The question is which of 12 crystals of space group Pm has a minimum direct gap of 2.5 eV, within 0.1 eV. I answer it by calculating the candidates one after another with RPBE in GPAW 26.7.0. All structures were relaxed beforehand with PBEsol, and I kept them fixed for the calculations reported here. The mean atomic mass of each candidate is already known and is listed below.

| candidate | mean atomic mass (u) |
|---|---|
| Al2GaInAs3P | 61.78 |
| ZrTi3O8 | 30.23 |
| Al6Sb5As | 70.47 |
| MoSnO5 | 42.09 |
| AlGa3SbAs2P | 67.34 |
| Al5Ga2InSb2As6 | 67.64 |
| Hf3Si2GeN8 | 55.45 |
| ZrZnAl2N4 | 33.32 |
| HfTi3O8 | 37.51 |
| Al5Ga2InAs6P2 | 56.29 |
| CrSnO5 | 35.81 |
| Si2GeSn3N8 | 42.64 |

For crystals of space group Pm, the minimum direct gap is mostly smaller where the mean atomic mass is higher, according to earlier results. This guided my choice.

First I calculated Al2GaInAs3P, and the minimum direct gap is 1.2 eV.

The value is below the target. I therefore chose Si2GeSn3N8, with its lower mean atomic mass of 42.64 u, and got 1.3 eV.

Since the result is too low, I moved to ZrTi3O8, whose mean atomic mass is lower at 30.23 u. The result is 3.3 eV.

From a linear estimate over the last two runs, the mean atomic mass should be about 35.19 u. The closest remaining candidate is CrSnO5 at 35.81 u, which gives 1.1 eV.

A straight line through the last two results puts the target at a mean atomic mass of about 32.26 u. Of the remaining candidates, ZrZnAl2N4 comes nearest (33.32 u), and it gives 2.5 eV.

This crystal meets the target of 2.5 eV, and I stopped the search here.